The search covers 13 point defects in crystals that contain lithium and stops at one whose substitution energy is 1.30 eV, within 0.10 eV. Calculations use PBEsol in VASP, one candidate per run.

The table below collects the change in volume per atom of all candidates, as obtained in earlier calculations.

```
candidate  crystal structure                      defect  change in volume (%)
Li2WSnO6                  R3  Cd-doped, cell of 40 atoms                 3.241
Li3Ag               P6_3/mmc  Cu-doped, cell of 24 atoms                −3.113
LiMgSb          half-Heusler  Bi-doped, cell of 24 atoms                 0.922
Li3MgAl4               P-4m2  Zn-doped, cell of 32 atoms                 0.463
LiBO2                 P2_1/c  Cl-doped, cell of 32 atoms                 7.080
Li5In4                 P-3m1  Cd-doped, cell of 36 atoms                −0.279
LiTlNi2             P6_3/mmc  Cd-doped, cell of 24 atoms                 2.561
LiCd5O3F5                R3m  In-doped, cell of 28 atoms                −0.714
Li2GePbS4              I-42m  Ga-doped, cell of 32 atoms                −0.221
Li2VCuS4               P-42m  Ti-doped, cell of 32 atoms                 0.969
Li3Sb               P6_3/mmc  Cd-doped, cell of 24 atoms                 0.586
LiAg3O2                 Ibam  Cd-doped, cell of 24 atoms                 5.032
LiC                     Immm   P-doped, cell of 32 atoms                 3.100
```

Among point defects in crystals that contain lithium, a larger change in volume per atom mostly goes with a higher substitution energy, according to earlier results. This guides the choice of candidates. The search starts with Ti-doped Li2VCuS4, which gives 0.02 eV. Too low. The next candidate, Cd-doped Li2WSnO6, has a larger change in volume per atom of 3.241 % and gives 3.40 eV. A straight line through the last two results puts the target at a change in volume per atom of about 1.829 %. Of the remaining candidates, Cd-doped LiTlNi2 comes nearest, at 2.561 %, and gives 0.46 eV. From the last two results, a linear estimate puts the target at about 2.755 % in change in volume per atom. Among those left, P-doped LiC is nearest at 3.100 %, and its result is 1.34 eV. That is within the tolerance, which ends the search with this crystal.